We used SIESTA 5.4.2 with LDA to work out which thickness of a film with (110) faces gave InN (zinc blende) an electron affinity of 4.984 eV, allowing 0.010 eV either way. Only the settings 5.3, 7.1, 8.8 and 10.6 Å are admissible for the calculations.

At 8.8 Å, the starting point, the calculation gave 4.936 eV. Since the result was too low and one run said nothing about the direction, the next run went at 5.3 Å. It came out at 4.731 eV. That was the wrong way. The next run was at 10.6 Å, on the opposite side, and came out at 4.978 eV. So we had hit the target within the tolerance and stopped.